Calculations with PBEsol+D3(BJ) in VASP 6.6.1 are used to find, among 9 films with (11-20) faces, one whose ionisation energy equals 6.07 eV within 0.04 eV. One candidate is calculated at a time. Before the present calculations, each structure was relaxed with PBE.

The band gap of each candidate is known from earlier calculations and is listed below.

| candidate | crystal structure | film | band gap (eV) |
|---|---|---|---|
| Al2CS(11-20) | R3m | 10.4 Å | 0.9 |
| AlInAs2(11-20) | R3m | 4.2 Å | 1.7 |
| Hg5Te3Se2(11-20) | R3m | 9.2 Å | 0.6 |
| Ga2BiAs(11-20) | P3m1 | 6.5 Å | 0.3 |
| Al2InN3(11-20) | P3m1 | 9.8 Å | 1.1 |
| Ga5As2P3(11-20) | R3m | 7.9 Å | 1.1 |
| Al2InP2N(11-20) | P3m1 | 5.6 Å | 0.6 |
| ZnCdO2(11-20) | P3m1 | 5.2 Å | 1.1 |
| CdZnS2(11-20) | R3m | 8.0 Å | 1.9 |

The choice of candidate is guided by earlier results for films with (11-20) faces: where the band gap is larger, the ionisation energy is mostly higher as well.

The search starts with Al2InN3(11-20), which gives 5.28 eV.

Too low, so the search moves to a larger band gap. CdZnS2(11-20), with 1.9 eV, gives 6.07 eV.

CdZnS2(11-20) gives 6.07 eV, which meets the target of 6.07 eV, after two runs.